The question was which of 12 crystals that contain boron came to a formation energy of −0.925 eV/atom, within 0.040 eV/atom. Candidates were calculated one after the other with SevenNet-0 in SevenNet 0.13.0.

For each candidate the volume per atom had been calculated before. The table gives these values.

| candidate | structure | volume per atom (Å³) |
|---|---|---|
| MoB2 | P6_3/mmc | 9.2 |
| AlBSbN | P3m1 | 14.0 |
| AlBPN | P3m1 | 11.6 |
| AlBN2 | P-4m2 | 8.2 |
| ScAlB2N4 | P3m1 | 9.0 |
| Sc3InBN5 | R3m | 10.3 |
| GaAu2BC2 | P-6m2 | 12.5 |
| AuBS2 | P3m1 | 16.0 |
| AlBAsN | P3m1 | 12.6 |
| Sc2InBN4 | Cm | 14.5 |
| Nb5B6 | Cmmm | 10.9 |
| Al4B4Sb2As5P | P1 | 19.0 |

Previous results for crystals that contain boron had shown that the formation energy was mostly higher where the volume per atom was larger. This was used to pick candidates.

Run 1 was on Nb5B6. The formation energy came to −0.800 eV/atom.

To bring the value down toward the target, a smaller volume per atom was tried: Sc3InBN5, at 10.3 Å³, which gave −0.768 eV/atom.

The result for Sc3InBN5 moved away from the target, against the rule of thumb, so the volume per atom was not all that counted. The search went on. Result too high. Moved to a smaller volume per atom with ScAlB2N4 (9.0 Å³): −0.911 eV/atom.

That matched the target of −0.925 eV/atom within the tolerance, and the search among crystals stopped here.